## Determination of the biaxial strain in the (100) plane at which Zr2Se3S (Cm) attains a specified density

The aim is a density of 5.287 g/cm³ (tolerance 0.006 g/cm³) for Zr2Se3S (Cm), to be reached by adjusting the biaxial strain in the (100) plane. All runs are carried out with UPET at the PET-OMat-S+D3(BJ) level. Runs are limited to the following settings: -0.5, 0, +0.5 and +1 %.

The initial run is carried out at +1 % and gives 5.168 g/cm³. The current value being too low, the next setting is taken on the side indicated by the fact that stretching a crystal usually lowers its density. At 0 %, 5.245 g/cm³ is found. The last two runs, joined by a straight line, put the target at roughly -0.55 %. The run is made at -0.5 %, the nearest available setting, and gives 5.289 g/cm³. The target of 5.287 g/cm³ is thus reached within the tolerance, and the search ends here.